Which of 10 crystals that contain chlorine has a Fermi velocity of 3.637 ×10⁵ m/s, within 0.090 ×10⁵ m/s? To find out, the Fermi velocity is calculated with LDA in GPAW for one candidate at a time. Before these calculations, all structures were relaxed with PBE+D3(BJ). Each candidate's mean atomic mass is known beforehand and appears in the table below.

| candidate | mean atomic mass (u) |
|---|---|
| VAsCl (P3m1) | 53.8 |
| HfCl (R-3m) | 107.0 |
| CuCl2 (fluorite) | 44.8 |
| TaAsCl (R3m) | 97.1 |
| CuCl2 (R-3m) | 44.8 |
| CuCl2 (CdI2 type) | 44.8 |
| CuBrCl (Cm) | 59.6 |
| HfSbCl (P3m1) | 111.9 |
| Fe2AsCl (P4mm) | 55.5 |
| ZrCl (R-3m) | 63.3 |

Earlier results for crystals that contain chlorine show that those with a higher mean atomic mass mostly have a higher Fermi velocity. This trend guides the choice of candidates.

A first calculation, for CuCl2 (fluorite), yields a Fermi velocity of 1.865 ×10⁵ m/s. This is too low, so a crystal with a higher mean atomic mass comes next: TaAsCl, with 97.1 u. It gives 3.592 ×10⁵ m/s. That matches the target of 3.637 ×10⁵ m/s within the tolerance, so this is the crystal that was looked for.